**Finding the biaxial strain in the (0001) plane that sets the volume per atom of CaPdF6 (R-3)**

The question is at which biaxial strain in the (0001) plane the volume per atom of CaPdF6 (R-3) reaches 13.957 Å³, within 0.030 Å³. Calculations with PBEsol in VASP 6.6.1 answer it. Runs are available only at -3, -2, -1 and 0 %.

Run one is at 0 % and gives 14.324 Å³.
So far the result is too high. Because stretching a crystal usually gives it more volume, the search moved to -1 %. That run gave 14.143 Å³.
A linear estimate from the last two runs puts the target near -2.0 %. The closest setting is -2 %, which gives 13.964 Å³.
This is within the tolerance of the target, so the search stops.